Question: what pressure gives LuScSi2O7 (C2) a minimum direct gap of 4.91 eV, within 0.01 eV? The runs below use PBE as implemented in VASP 6.6.1. The geometries come from an earlier relaxation with r2SCAN. Runs are available at 0, 2, 4 and 8 GPa and at no other settings.

The first run, at 0 GPa, gives 4.80 eV. My first run used the setting at one end of the range, and its result came out too low. That leaves only settings on one side, so I ran 2 GPa next, which gives 4.86 eV. A straight line through the last two runs reaches the target at about 3.7 GPa. The nearest available setting is 4 GPa, which gives 4.91 eV. This meets the target within the tolerance, which ends the search after three runs.